I used HSE06 in VASP 6.6.1 to find which of 10 crystals of three elements reaches a minimum direct gap of 0.5 eV. The tolerance was 0.1 eV, and each run covered one candidate. The crystal structures had been relaxed beforehand with rev-vdW-DF2, a different method from the one used here.

For all candidates, the mean atomic mass is known beforehand:

```
candidate,mean atomic mass (u)
PbBi2Se4 (R-3m),134.43
CoIrCl6 (C2),57.98
GeBi2Te4 (R3m),143.00
WMoTe4 (P-6m2),131.70
MgSnO2 (P4/nmm),43.75
GeSnO2 (Cm),55.83
CdPSe3 (R-3),76.06
GeBi2Te4 (R-3m),143.00
Zn3Se2S (P4/nmm),64.36
ZnSnO3 (R3m),46.42
```

For crystals of three elements, earlier results link the two properties in opposite directions. Those with a higher mean atomic mass mostly have a smaller minimum direct gap. I picked candidates on that basis. I started with Zn3Se2S, which gives 2.8 eV. The value is too high. Next came GeBi2Te4 (R3m), with a higher mean atomic mass of 143.00 u. That gives 0.5 eV. That matches the target of 0.5 eV. The search ends with this crystal, after two runs.